Searching among crystals that contain sulfur for a wanted minimum direct gap

My aim was to find a crystal among 11 crystals that contain sulfur with a minimum direct gap of 1.30 eV, allowing a deviation of 0.04 eV. Each candidate was calculated separately with PBEsol in GPAW 26.7.0. All structures were taken from an earlier relaxation with r2SCAN.

I started from the known mean atomic mass of the candidates, listed below.

\begin{tabular}{lrr}
\hline
candidate & structure & mean atomic mass (u) \\
\hline
HfZnCu2S4 & I-4 & 62 \\
ZnCu2SiS4 & Pmn2\_1 & 44 \\
BeCd3S4 & I-42m & 59 \\
CsFeS2 & Immm & 63 \\
Zn2AlCuS4 & I-42m & 44 \\
Cd6Se5S & Cm & 92 \\
VCu3SeS3 & R3m & 52 \\
LiTa2AgS6 & R3 & 67 \\
SiS2 & C222\_1 & 31 \\
AlCuSeS & Pmm2 & 50 \\
Pb3Se2S & Immm & 135 \\
\hline
\end{tabular}

Among crystals that contain sulfur, a higher mean atomic mass mostly goes with a smaller minimum direct gap, according to earlier results. This helped me decide which candidate to try.

1. I started with Pb3Se2S, which gave 0.33 eV.
2. To bring the result up, I went to Cd6Se5S, which has a lower mean atomic mass (92 u). Its result was 0.46 eV.
3. Because the result was too low, I looked for a lower mean atomic mass and chose VCu3SeS3 at 52 u. I got 1.30 eV.

This crystal matches the target of 1.30 eV within the tolerance, which ended my search.